The aim is to find the biaxial strain in the (001) plane at which Ba2SnO4 (I4/mmm) has a maximum zone-centre phonon frequency without LO shift of 630.4 cm⁻¹, to within 7.0 cm⁻¹. I use rigid-ion Morse in LAMMPS 22 Jul 2025. The settings I can compute are limited to -1.5, 0, +1.5 and +3 %.

My first run is at 0 %. It gives 680.8 cm⁻¹.

This is too high. A single run does not tell me the direction, so I add a run at +1.5 % and get 631.9 cm⁻¹. That is within the tolerance, so the search ends here.